Out of 11 crystals of space group P-6m2, I looked for one with a mean nearest-neighbour distance of 2.49 Å, within 0.02 Å. Each candidate was calculated in turn using r2SCAN in the unnamed plane-wave code. For each candidate, the known mean atomic mass is shown in the table below.

<table>
<tr><th>candidate</th><th>mean atomic mass (u)</th></tr>
<tr><td>La2BeAs2Te</td><td>94.0</td></tr>
<tr><td>MgBe3</td><td>12.8</td></tr>
<tr><td>SiSn</td><td>73.4</td></tr>
<tr><td>NbCrC2</td><td>42.2</td></tr>
<tr><td>AgPd2Sn</td><td>109.9</td></tr>
<tr><td>YSc2AlO6</td><td>30.2</td></tr>
<tr><td>HfTi2NbN4</td><td>52.9</td></tr>
<tr><td>ZnSiN2</td><td>30.4</td></tr>
<tr><td>ZrNb5N6</td><td>53.3</td></tr>
<tr><td>Sr2NiCuP2</td><td>59.9</td></tr>
<tr><td>TiTaN2</td><td>64.2</td></tr>
</table>

In earlier results for crystals of space group P-6m2, the mean atomic mass and the mean nearest-neighbour distance mostly rise together, with a higher mean atomic mass going with a larger mean nearest-neighbour distance, and this guided the choice. The calculation for TiTaN2, the first candidate, gives 2.16 Å. The value is below the target, so the next candidate has a higher mean atomic mass. This is La2BeAs2Te (94.0 u), which gives 2.59 Å. Since the result is too high, I moved to SiSn, whose mean atomic mass is lower at 73.4 u, and this gives 2.49 Å. Since this is within the tolerance, the search ended here with the crystal that was being looked for, having needed three runs.